Find, among 11 films that contain silver, one with an electron affinity of 3.82 eV within 0.05 eV. Each candidate is calculated in turn with r2SCAN in the unnamed plane-wave code. From earlier calculations, the candidates have the following values of band gap.

| candidate | crystal structure | film | band gap (eV) |
|---|---|---|---|
| BaTiAg2S4(010) | I222 | 7.0 Å | 1.52 |
| Ag2SiSe3(010) | Cmc2_1 | 10.8 Å | 1.44 |
| LiAgCl2(10-10) | R-3m | 7.5 Å | 2.76 |
| CsAg3S2(100) | C2/m | 21.9 Å | 0.75 |
| MgAg2GeTe4(100) | I-42m | 6.3 Å | 1.66 |
| ZnGaAgSe3(010) | Cm | 8.0 Å | 1.98 |
| Ag6TeO6(10-11) | R-3 | 10.0 Å | 0.45 |
| Ag2S3(010) | Fdd2 | 12.3 Å | 1.67 |
| AgGaS2(110) | – | 8 Å, S at the surface | 2.07 |
| Ag2SnTe2Se(010) | Cmc2_1 | 6.7 Å | 1.10 |
| Ag2GeO3(100) | Pmmn | 9.1 Å | 0.20 |

Guide: in earlier results for films that contain silver, the electron affinity is mostly smaller where the band gap is larger.

Calculating Ag2SiSe3(010) first yields an electron affinity of 4.10 eV. Too high, so the next pick has a larger band gap: Ag2S3(010), 1.67 eV, giving 3.85 eV. This is the one looked for. It agrees with 3.82 eV within the tolerance.